We seek the pressure at which SrSiO3 (cubic perovskite) has a band gap of 4.75 eV, within 0.05 eV. The answer comes from r2SCAN+D4 calculations in the unnamed code. The calculations can be done at 0, 5, 10 and 15 GPa only.

We start at 0 GPa. The result is 3.87 eV. The search started from an extreme setting. That run gave a value that was too low. All remaining settings therefore lie on one side. The next choice was 5 GPa, which gave 4.19 eV. By a linear estimate from the last two runs, the target lies near 13.7 GPa. The closest setting is 15 GPa. Its result is 4.78 eV. This is within the tolerance, and the search ends.